### Matching a set effective electron mass within a group of crystals that contain yttrium

Which of 8 crystals that contain yttrium has an effective electron mass of 0.404 mₑ, within 0.010 mₑ? The effective electron mass is calculated with PBEsol in Quantum ESPRESSO, one candidate at a time. Earlier calculations give the band gap of each candidate:

| candidate | structure | band gap (eV) |
|---|---|---|
| Y6ScInN8 | P2/m | 0.4 |
| Y2ScGaN4 | R-3m | 0.5 |
| YGaN2 | R-3m | 1.4 |
| Y2Sc2AlN5 | Cm | 0.4 |
| KYZr2O6 | P4/mmm | 2.7 |
| YGa2N3 | P3m1 | 1.3 |
| LaYSc2O6 | P4/mmm | 2.5 |
| Y2Sc2InN5 | R-3m | 0.5 |

Earlier results for crystals that contain yttrium show that those with a larger band gap mostly have a larger effective electron mass. This guides the choice.

Start with LaYSc2O6: 0.575 mₑ. To come down, the search turns to a smaller band gap: YGaN2 (band gap 1.4 eV) yields 0.403 mₑ. This is the crystal sought. The search took two runs.